Zn3WN4 (Pmn2_1): lattice parameter c as a function of share of Zn replaced by Cd

Which share of Zn replaced by Cd gives Zn3WN4 (Pmn2_1) a lattice parameter c of 5.319 Å? The tolerance is 0.020 Å. Runs with r2SCAN in VASP 6.6.1 settle this. The permitted settings are 0, 16.7, 66.7, 83.3 and 100 %. Runs at other settings are not possible.

Run one is at 83.3 %. It gives 5.692 Å. The target is lower. With one run only, the way to go is unclear. The next run is at 66.7 %. It gives 5.613 Å. A linear estimate from the last two runs puts the target near 5 %. The run is made at 0 %, the closest setting. The result is 5.318 Å. This lies within the tolerance, and the search ends.

All runs described above appear in the following table. They are given in the order of execution.

| share replaced (%) | c (Å) |
|---|---|
| 83.3 | 5.692 |
| 66.7 | 5.613 |
| 0 | 5.318 |